From 12 crystals that contain titanium, a crystal is to be identified whose band gap is 2.70 eV, within 0.10 eV. The band gap is obtained one candidate at a time from MS0 calculations in VASP. Already known for all candidates is the mean atomic mass, listed in the table below.

| candidate | structure | mean atomic mass (u) |
|---|---|---|
| HfTi3Se8 | P1 | 79 |
| TiSnO4 | I-4m2 | 38 |
| TiSiO4 | I-4m2 | 23 |
| Hf3TiSe8 | P1 | 101 |
| HfTiGe | P4/nmm | 100 |
| TiAu | CsCl type | 122 |
| HfTiSe4 | P2_1 | 90 |
| ZrTiGe | P4/nmm | 71 |
| Ti2N2O | Cmc2_1 | 28 |
| TiO2 | I4_1/amd | 27 |
| HfTiN2O | I4mm | 54 |
| TiMo3 | Fm-3m | 84 |

Among crystals that contain titanium, the band gap has in earlier results mostly fallen as the mean atomic mass rises, and the search is guided accordingly.

The first candidate is ZrTiGe, whose band gap comes out as 0.00 eV. As the value falls short of the target, the next candidate should have a lower mean atomic mass. This is TiO2, at 27 u, which gives 2.64 eV. The result matches the target of 2.70 eV within the tolerance, so this crystal is the one looked for, found after two runs.